Among 14 crystals that contain magnesium, we want one with a band gap of 2.20 eV, accepting a deviation of up to 0.10 eV. The candidates are run one by one with PBEsol in GPAW. The crystal structures were relaxed beforehand with PBE, a different method from the one used for these values. To guide the choice, the table gives the mean atomic mass of every candidate, which we already have.

| candidate | structure | mean atomic mass (u) |
|---|---|---|
| MgZnGeSnO6 | R3 | 37.70 |
| MgZnCdTe3 | P3m1 | 97.48 |
| Mg2ZnO3 | P-6m2 | 27.00 |
| Mg2SiO4 | I4/mmm | 20.10 |
| Ba2MgTeO6 | Fm-3m | 52.26 |
| MgScAg2 | P4/mmm | 71.25 |
| CaMg4Zr | P-6m2 | 38.09 |
| MgAl2 | Cmcm | 26.09 |
| Sr2MgReO6 | Fm-3m | 48.17 |
| BaMgCd4Sb4 | P2/m | 109.83 |
| YMg2VO6 | Cc | 28.45 |
| Mg3Cd3P4 | P-42m | 53.40 |
| Mg4SiGeO8 | P3m1 | 23.28 |
| MgZnSn2O6 | R3 | 42.31 |

Among crystals that contain magnesium, a higher mean atomic mass has mostly gone together with a smaller band gap in earlier results. That trend helps decide which candidate to try next. We started with Mg3Cd3P4, which gives 0.24 eV. This falls short of the target. A candidate with a lower mean atomic mass is needed, and Mg2SiO4, with a mean atomic mass of 20.10 u, gives 3.40 eV. A straight line through the last two results puts the target at a mean atomic mass of about 32.75 u. Of the remaining candidates, YMg2VO6 (28.45 u) comes nearest, and it gives 2.19 eV. This is within the tolerance, so this crystal is the one sought.